To find the pressure at which Ti3V2CN4 (R3m) has a density of 5.973 g/cm³ (within 0.010 g/cm³), I ran a series of PBEsol calculations in VASP. Calculations can only be run at the following settings: 0, 3, 6, 9 and 12 GPa.

At 0 GPa, the calculation gives 5.759 g/cm³. Because pressure raises the density, and the current value is too low, the appropriate next step is 3 GPa. The run there gives 5.814 g/cm³. Drawing a straight line through the two most recent points puts the target near 11.7 GPa, so the next run is at 12 GPa, the closest setting available, and it yields 5.970 g/cm³. With the result inside the tolerance, the search stops at this point.